# Search over pressure for the wanted change in volume per atom of In2SbP (R3m)

This part of the work searches over pressure for In2SbP (R3m) until its change in volume per atom matches -5.7 % to within 0.3 %, using PET-OMat-S calculations in UPET 0.3.1. We can carry out the calculations at 1, 2, 3 and 4 GPa, and at no other settings.

We started at 4 GPa and got -7.4 %.

A value that is too low from the very end of the range narrows things down to one side. Our next run therefore used 3 GPa, and it returned -5.8 %.

That is within the tolerance, so the search ends here after two runs.